At which share of K replaced by W does the volume per atom of K (bcc) reach 29.99 Å³, within 3.00 Å³? This is determined by calculations with r2SCAN in GPAW. Runs are possible only at the following settings: 0, 25, 50, 75 and 100 %.

The first run is made at 75 %. Result: 17.80 Å³. Result too low. A second setting, 100 %, is tested to fix the direction. It gives 15.97 Å³. The last step went the wrong way, so 50 %, on the other side, is tried next. It gives 24.70 Å³. By a straight line through the two latest results, the target lies at about 20 %. The run at 25 %, nearest to it, gives 38.34 Å³. Neither 25 % nor 50 % gives a result within the tolerance, although the target of 29.99 Å³ lies between their results and no setting exists between the two. Closest result: 24.70 Å³, for 50 %. The target would be reached at about 40 % on a straight line between the two results.

The runs are summarised in the following table, in order of execution.

```
share replaced (%)  volume per atom (Å³)
75                                 17.80
100                                15.97
50                                 24.70
25                                 38.34
```